MgZn2O3 (R3): setting the mean nearest-neighbour distance by biaxial strain in the (0001) plane

This entry tracks a search over biaxial strain in the (0001) plane for MgZn2O3 (R3). The target is a mean nearest-neighbour distance of 1.988 Å within 0.001 Å, and each run uses PBEsol in VASP. We can run at 0, +0.8, +1.6 and +2.4 %, with nothing in between.

A first run is made at 0 % and gives 1.971 Å.
Current result is too low, and stretching a crystal usually moves its atoms apart. That points to +0.8 %, which comes out at 1.977 Å.
A straight line through the last two runs reaches the target near +2.27 %. The nearest available setting is +2.4 %, which gives 1.988 Å.
That is within tolerance, so the search stops here.